The aim of this search is the strain along [0001] under uniaxial stress that brings the density of SiC (R3m) to 3.121 g/cm³ within 0.005 g/cm³. All runs use MACE-MPA-0+D3(BJ) in MACE 0.3.16. I can only run calculations at the following settings: 0, +1.2, +2.4 and +3.6 %.

I started at 0 %, which gives 3.216 g/cm³.

The value so far was too high. Since stretching a crystal usually lowers its density, I moved to +2.4 %, on the side this points to, and obtained 3.155 g/cm³.

A straight line through the last two runs reaches the target at about +3.7 %. The nearest available setting is +3.6 %, which gives 3.124 g/cm³.

This meets the target within the tolerance, so I concluded the search after three runs.